This search looks for the biaxial strain in the (0001) plane that brings the mean nearest-neighbour distance of MgZn6O7 (R3m) to 1.9834 Å, to within 0.0007 Å, using PBEsol calculations in VASP. The workflow accepts 0, +1, +2 and +3 % as settings and no others.

At 0 %, the first run yields 1.9724 Å. It is known that stretching a crystal usually moves its atoms apart. As the value so far is too low, +2 % is the appropriate next setting. It yields 1.9834 Å. The result matches the target 1.9834 Å within the tolerance, so no further runs are needed.